Finding the strain along [11-20] under uniaxial stress that gives TaS2 (R-3m) a target Fermi velocity

This workflow searches for the strain along [11-20] under uniaxial stress that brings the Fermi velocity of TaS2 (R-3m) to 5.19 ×10⁵ m/s (tolerance 0.01 ×10⁵ m/s). Each run is a rev-vdW-DF2 calculation in VASP. No intermediate settings are available, as runs are limited to -3, -2, -1 and 0 %.

A first calculation at -2 % returns 5.33 ×10⁵ m/s. Since the value is too high and one run gives no sense of direction, -1 % is tried next. The result is 5.26 ×10⁵ m/s. Drawing a straight line through the two most recent points suggests about 0.0 %. The closest setting that can be used is 0 %, yielding 5.19 ×10⁵ m/s. That is within the tolerance of the target value, and no further runs are needed.